The task is to determine the share of Ga replaced by Sn that brings the distance to the site's neighbours of AlGa2N3 (Imm2) to 2.081 Å within 0.006 Å. All runs use MACE-MPA-0 in MACE. Only the settings 0, 5.56, 10 and 25 % can be run.

A first calculation at 0 % returns 1.966 Å. The first run used an end setting of the range and the result was too low. Only settings on one side remain. The next run uses 5.56 %, which gives 2.071 Å.

Correct direction, insufficient step. Next: 10 %. Result: 2.085 Å. The result meets the target of 2.081 Å within tolerance. The search ends after three runs. Interpolated between runs, the value would be exactly 2.081 Å at roughly 8.73 %.